The task is to identify, among 11 crystals of space group Amm2, a crystal whose effective electron mass equals 0.613 mₑ within 0.030 mₑ. Calculations are performed with PBEsol in GPAW for one candidate at a time. The starting point is the band gap of the candidates, taken from earlier calculations and given in the following table.

```
candidate      band gap (eV)
RbK2Ta3B2O12             2.7
YVPb2O6                  2.3
TiSnO3                   1.2
Zr2HfTiPb4O12            2.2
Ca2HfSnO6                3.3
Cs2SnPbBr5Cl             0.7
BaTiO3                   2.1
BaSi2PbO6                2.9
Li2Ga4CuAgS8             1.2
GeSnPb2S6                1.1
B8SbAsP6                 0.9
```

Among crystals of space group Amm2, a larger band gap has in earlier results mostly gone together with a larger effective electron mass. The search uses this to decide which candidate to try. As the first candidate we take Cs2SnPbBr5Cl. Its effective electron mass comes out at 0.146 mₑ. Because the last result is too low, we move to YVPb2O6, whose band gap of 2.3 eV is larger. The calculation yields 1.155 mₑ. This is too high, so the next candidate should have a smaller band gap. We choose B8SbAsP6, whose band gap is 0.9 eV, and obtain 0.299 mₑ. This is too low, so the next candidate should have a larger band gap. We choose Zr2HfTiPb4O12, whose band gap is 2.2 eV, and obtain 0.312 mₑ. With the target set at 0.613 mₑ, the computed values and the rule behind the search indicate that the crystal sought should have a band gap somewhere between 2.2 eV and 2.3 eV. None of the untried candidates lies in that range, so the search ends after four runs. The result that came nearest was 0.312 mₑ, obtained for Zr2HfTiPb4O12.